# Searching crystals that contain calcium for a target maximum zone-centre phonon frequency without LO shift

One at a time, 16 crystals that contain calcium are calculated with MACE-MPA-0 in MACE until one gives a maximum zone-centre phonon frequency without LO shift of 651.7 cm⁻¹ within 40.0 cm⁻¹. For every candidate, mean atomic mass is known in advance:

| candidate | structure | mean atomic mass (u) |
|---|---|---|
| CaGa5 | F-43m | 65 |
| CaRu2PbO6 | P4/mmm | 55 |
| CaPbC2O6 | R-3 | 37 |
| Ca3Zr2Te3S4 | I4mm | 68 |
| Ca3BAsO3 | P6_3/mmc | 32 |
| Ba2CaWO6 | Fm-3m | 59 |
| KCaNbPbO6 | F-43m | 48 |
| Ca2ZnCdO4 | Cm | 40 |
| CaIn2Se4 | I-42m | 84 |
| Ca5CdO6 | Cm | 34 |
| CaZr2PbO6 | R3m | 53 |
| CaOsSe3 | I4/mcm | 93 |
| CaLaAl2O6 | Fm-3m | 33 |
| CaTaB4C4 | P4/m | 31 |
| BaCaV2O6 | P-6m2 | 38 |
| Ca4Mg7Zn | Amm2 | 33 |

Among crystals that contain calcium, a higher mean atomic mass has mostly gone with a lower maximum zone-centre phonon frequency without LO shift in earlier results. The choice of candidates follows this trend.

First in line is KCaNbPbO6, with a maximum zone-centre phonon frequency without LO shift of 787.6 cm⁻¹.

A higher mean atomic mass is needed, and CaRu2PbO6 (55 u) is calculated next, returning 681.5 cm⁻¹.

The result matches the target of 651.7 cm⁻¹, so this crystal is the one sought.